### Protocol: the strain along [110] under uniaxial stress needed for a target mean nearest-neighbour distance of Cs3Sb (Fm-3m)

The question is at which strain along [110] under uniaxial stress the mean nearest-neighbour distance of Cs3Sb (Fm-3m) reaches 3.979 Å, within 0.001 Å. I answer it with r2SCAN calculations in VASP. I can run the calculations only at the following settings: -3, -2, -1 and 0 %.

I begin with a run at 0 % and obtain 3.998 Å.

The result so far is too high. Since stretching a crystal usually moves its atoms apart, I move to -2 %, which gives 3.979 Å.

This is within the tolerance, so I stop here.